For Zn2AlGa3O8 (R-3m), we look for the biaxial strain in the (0001) plane at which the band gap comes to 2.70 eV, within 0.02 eV. Each run is a calculation with PBEsol in VASP. Calculations are available only at the following settings: -1.5, -0.75, 0, +0.75 and +1.5 %.

At 0 %, the first calculation gives 2.79 eV. Too high, then. One result alone does not show the direction, so the next run is at +1.5 %. The result is 2.63 eV. A linear estimate from the last two runs puts the target at about +0.84 %. The nearest setting we can use is +0.75 %, and it gives 2.74 eV. No available setting meets the target. The neighbouring settings +0.75 % and +1.5 % give results on either side of 2.70 eV, yet both fall outside the tolerance. The nearest is +0.75 %, with 2.74 eV, and linear interpolation between the two places the target at about +1.02 %.

For reference, the runs described above are collected in the following table, in the order they were carried out.

```
strain (%)	band gap (eV)
0	2.79
1.5	2.63
0.75	2.74
```